Finding a crystal with a given mean nearest-neighbour distance among crystals that contain nickel

Among 10 crystals that contain nickel, we looked for a mean nearest-neighbour distance of 2.577 Å, within 0.020 Å. The mean nearest-neighbour distance was computed with MACE-MPA-0 in MACE 0.3.16 for one candidate at a time.

The table gives the mean atomic mass, known beforehand for all candidates.

| candidate | mean atomic mass (u) |
|---|---|
| Ni2AuPd (Pmm2) | 105 |
| Ni3RuSiGe (Pmn2_1) | 63 |
| Mg2Co3Ni3C2 (P-4m2) | 43 |
| Fe3CoNi8 (P2/m) | 58 |
| Ta2Ni3Ru2Si8 (R3m) | 64 |
| Co2NiRu2Si10 (R3m) | 44 |
| CoNiB2 (P4/mmm) | 35 |
| Fe2NiPdB4 (Pm) | 40 |
| Al5NiPt2Ru2 (P4mm) | 79 |
| Fe3NiAg2Pt6 (C2/m) | 134 |

The choice of candidates followed a trend from earlier results for crystals that contain nickel. In these, the mean atomic mass and the mean nearest-neighbour distance mostly rise together.

Ta2Ni3Ru2Si8 was calculated first. It gives 2.407 Å. To raise the result, we chose Al5NiPt2Ru2, whose mean atomic mass is higher (79 u). This gives 2.579 Å. The result is within the tolerance, so the search ends with this crystal after two runs.